**Finding the strain along [1-100] under uniaxial stress that gives MgSiO3 (R-3) the wanted volume per atom**

Here we search for the strain along [1-100] under uniaxial stress that gives MgSiO3 (R-3) a volume per atom of 8.78 Å³, within 0.01 Å³. Each run is a calculation with PET-OMAD-S in UPET 0.3.1. Only the settings -4.5, -3, -1.5 and 0 % can be used for the runs, so we have to pick from this list.

The first run, at −4.5 %, gives 8.65 Å³. The current result is too low. We can use what we know, namely that stretching a crystal usually gives it more volume, to pick −3 % as the next setting. It gives 8.71 Å³. Following a straight line through the last two runs, the target should be at about −1.3 %. So we try −1.5 %, the nearest available setting, and get 8.78 Å³. That is close enough to the target of 8.78 Å³, so the search stops here after three runs.

Here are all the runs from this walkthrough, shown in the order we ran them.

```
strain (%),volume per atom (Å³)
-4.5,8.65
-3,8.71
-1.5,8.78
```